# Screening of crystals of space group Imm2 for a given longitudinal speed of sound

The aim was to find which of 11 crystals of space group Imm2 has a longitudinal speed of sound of 4.06 km/s, within 0.20 km/s. Candidates were calculated one after another using PBEsol in the unnamed code.

The volume per atom of each candidate is known from earlier calculations and is listed below.

```
candidate,volume per atom (Å³)
MgCdHg3Te5,34.21
GaIn2Bi3,35.77
Na3LiAgBr2Cl3,21.92
TaNbN2,10.65
ScGa2InO6,11.28
Na2LiLu3Rh3Sb3,18.05
Al2Ga2InP5,21.23
Ti2VMoN2,11.68
Zn3SeS2,20.21
In5Sb2P3,28.73
GaIn2N3,14.00
```

The search is guided by a trend seen in earlier results for crystals of space group Imm2. In these, a larger volume per atom is mostly accompanied by a lower longitudinal speed of sound.

We started with Al2Ga2InP5, which gave 6.24 km/s. To lower the result, the next candidate needed a larger volume per atom. MgCdHg3Te5, with 34.21 Å³, gave 2.94 km/s. A linear estimate based on the last two results points to a volume per atom of about 29.80 Å³. The next candidate was therefore In5Sb2P3, at 28.73 Å³, which gave 4.14 km/s. It is therefore the crystal that was looked for. The search required three runs.